My question here is which of 13 crystals of space group I4_1md reaches a longitudinal speed of sound of 5.7 km/s, with a tolerance of 0.2 km/s. I answered it by calculating candidates one after another with PBE in VASP 6.6.1.

The table below gives the mean nearest-neighbour distance for each candidate, as obtained in earlier calculations.

| candidate | mean nearest-neighbour distance (Å) |
|---|---|
| NbP | 2.54 |
| TaSi | 2.58 |
| NbAs | 2.63 |
| B2TeS2 | 2.01 |
| NbN | 2.22 |
| YTaO4 | 2.02 |
| Ba2O3 | 2.20 |
| TaAs | 2.62 |
| TaP | 2.53 |
| Ba2S3 | 2.73 |
| CaMgHN | 2.22 |
| Ba2Te3 | 3.20 |
| TaN | 2.23 |

To choose among the candidates, I rely on a trend seen in earlier results for crystals of space group I4_1md: where the mean nearest-neighbour distance is larger, the longitudinal speed of sound is mostly lower.

1. I began with TaAs, for which the longitudinal speed of sound comes out as 5.0 km/s.
2. The result is below the target. Moving to a smaller mean nearest-neighbour distance, I took TaP, at 2.53 Å, which gives 5.7 km/s.

I stop here, since this crystal meets the target of 5.7 km/s.